Using rSCAN in GPAW 26.7.0, the density was computed candidate by candidate to find, among 10 crystals of two elements, one at 4.4 g/cm³ within 0.2 g/cm³.

Each candidate is listed below together with its known mean atomic mass.

| candidate | structure | mean atomic mass (u) |
|---|---|---|
| MgSe2 | Pa-3 | 60.75 |
| BN | wurtzite | 12.41 |
| AlSe | rock salt | 52.98 |
| PbS | rock salt | 119.63 |
| ZnSe | NiAs type | 72.18 |
| HfC | rock salt | 95.25 |
| MgAg | CsCl type | 66.09 |
| BaSe | rock salt | 108.15 |
| Al2Au | antifluorite | 83.64 |
| Si5C | P3m1 | 25.41 |

The selection relied on a trend observed earlier for crystals of two elements: where the mean atomic mass was higher, the density was mostly higher as well.

1. The first candidate was Si5C, with a calculated density of 2.5 g/cm³.
2. As the result was too low, MgSe2 followed, with a higher mean atomic mass of 60.75 u. It gave 4.5 g/cm³.

This value fell within the tolerance, so the crystal was accepted and the search was concluded.